The question addressed is at which pressure the maximum zone-centre phonon frequency without LO shift of Si3N4 (P6_3/m) reaches 1061.54 cm⁻¹, within 4.00 cm⁻¹. This is answered by PBEsol calculations in VASP 6.6.1. The choice of setting is confined to 0, 4, 8 and 16 GPa, as runs cannot be performed anywhere else.

A first run was made at 8 GPa, giving 1077.99 cm⁻¹. This value is too high, and from a single run the direction of the correction cannot be told, so a second run was made at 0 GPa. It gave 1040.45 cm⁻¹.

A straight line through the last two runs reaches the target at about 4.5 GPa. The nearest available setting, 4 GPa, was run next and gave 1059.74 cm⁻¹. The tolerance is met, so the search is ended here.

For reference, the runs are tabulated below in the sequence in which they were performed.

| pressure (GPa) | max. phonon at Γ, no LO shift (cm⁻¹) |
|---|---|
| 8 | 1077.99 |
| 0 | 1040.45 |
| 4 | 1059.74 |